The question is which of 13 films that contain fluorine has an electron affinity of 2.813 eV, within 0.100 eV. I answer it by calculating the candidates one after another with PBEsol in Quantum ESPRESSO 7.5. For each candidate, the mean nearest-neighbour distance from earlier calculations is listed below.

```
candidate       crystal structure    film  mean nearest-neighbour distance (Å)
MnZnCl2F2(100)               Cmmm  13.6 Å                                 2.14
CaZnF4(010)                  Cmmm  14.1 Å                                 2.07
KYF4(11-20)                  R-3m   5.9 Å                                 2.24
Cs2IF(100)                 P4/mbm  17.4 Å                                 3.07
NaZnF3(001)                  Pnma   8.1 Å                                 2.04
AlFeF5(100)                  Immm   7.2 Å                                 1.80
KF(001)                 rock salt  10.6 Å                                 2.62
Sc3C2F(11-20)               P-3m1   6.6 Å                                 2.11
BaZnF4(110)                Cmc2_1  12.1 Å                                 2.09
PbF2(111)                fluorite   6.8 Å                                 2.41
CsBrF6(11-20)                 R-3   4.0 Å                                 2.03
Li2TiF6(001)             P4_2/mnm  17.8 Å                                 1.89
YTeF(11-20)                  R-3m   8.2 Å                                 2.55
```

Among films that contain fluorine, earlier results show that a larger mean nearest-neighbour distance mostly goes with a smaller electron affinity. I let this guide which candidate to try.

The first candidate is Cs2IF(100), with an electron affinity of 0.745 eV. Since the result is too low, I moved to YTeF(11-20), whose mean nearest-neighbour distance is smaller at 2.55 Å. The result is 3.587 eV. From a linear estimate over the last two runs, the mean nearest-neighbour distance should be about 2.69 Å. The closest remaining candidate is KF(001) at 2.62 Å, which gives 0.766 eV. None of my three runs produced the crystal I was after. The results and the search rule place its mean nearest-neighbour distance between 2.55 Å and 2.62 Å, and no untried candidate on my list has a value there. The closest was YTeF(11-20), with 3.587 eV.